Among 15 films that contain magnesium, we seek an ionisation energy of 5.02 eV, allowing a deviation of 0.07 eV. Calculations with PBE in GPAW 26.7.0 proceed one candidate at a time.

For each candidate, the band gap is already known from previous calculations. The table collects these values.

```
candidate         crystal structure                     film  band gap (eV)
MgTe(10-10)                  P6_3mc                    8.0 Å           2.01
La2MgTiO6(010)               P2_1/c                    5.7 Å           3.25
MgCdSe2(10-10)               P6_3mc                   11.2 Å           1.19
MgS(10-10)                   P6_3mc                    7.0 Å           2.79
MgZn2SeS2(100)                I-4m2                    8.0 Å           2.30
MgCd2Te3(11-20)                P3m1                    7.0 Å           1.74
Mg6SiGeSn(100)                 Imm2                    9.2 Å           0.40
SrMgS2(001)                       –  12 Å, Mg at the surface           1.76
MgSnAs2(11-20)                    –   9 Å, As at the surface           0.58
Mg2ZnTe2S(11-20)               P3m1                    8.7 Å           1.96
MgCdO2(110)                  P4/mmm                   11.5 Å           0.37
Mg3CdO4(010)                     Cm                    6.7 Å           2.08
Mg2Zn3O5(100)                  C2/m                   10.2 Å           1.19
MgZnTe2(100)                 Pmn2_1                    8.9 Å           2.31
CaMgH4(100)                  P2_1/m                   11.5 Å           2.62
```

For films that contain magnesium, previous results indicate that band gap and ionisation energy mostly rise together, so that a larger band gap points to a higher ionisation energy. This serves as a guide in the search.

We begin with MgZnTe2(100), which gives 5.61 eV. The value lies above the target. We therefore choose MgCd2Te3(11-20), with a smaller band gap of 1.74 eV, and obtain 5.43 eV. A linear estimate from the last two results places the target near a band gap of 0.44 eV. We take Mg6SiGeSn(100), the closest of those left at 0.40 eV, and obtain 3.78 eV. This result is too low, so we turn to a crystal with a larger band gap: MgCdSe2(10-10), whose band gap is 1.19 eV. It gives 5.74 eV. Since the result exceeds the target, the next candidate has a smaller band gap. We take MgSnAs2(11-20) (0.58 eV) and find 5.04 eV. The result meets the target of 5.02 eV, so this crystal is the one sought.